Here the question is which of 11 crystals that contain gallium reaches an elastic constant C11 of 123.4 GPa, within 9.0 GPa. The candidates are calculated with r2SCAN in VASP, one at a time.

The table below lists the volume per atom of each candidate, taken from earlier calculations.

```
candidate           volume per atom (Å³)
Zr3Ga (Cu3Au type)                20.488
Ga4InAs5 (I-4)                    23.796
AlGaRu2 (Heusler)                 13.380
GaIr (CsCl type)                  13.897
Sc3GaO (Pm-3m)                    16.429
GaCdAsSe (R3m)                    25.522
GaInAs2 (R3m)                     25.630
GaInSb2 (R3m)                     32.072
Ga2CdGeAs4 (I-42m)                24.009
Mg3GaAs (Pm-3m)                   24.421
GaAgHg2Se4 (I-42m)                27.218
```

For crystals that contain gallium, a larger volume per atom has mostly gone together with a lower elastic constant C11 in earlier results. We use this to decide which candidate to try. The first candidate is Sc3GaO, with an elastic constant C11 of 215.5 GPa. This is above the target. A larger volume per atom should help. Zr3Ga has a volume per atom of 20.488 Å³, and its result is 154.7 GPa. Joining the last two results with a straight line points to a volume per atom near 22.578 Å³. The closest remaining candidate is Ga4InAs5, at 23.796 Å³, which yields 118.5 GPa. With this result the search ends: this crystal is the one that was looked for.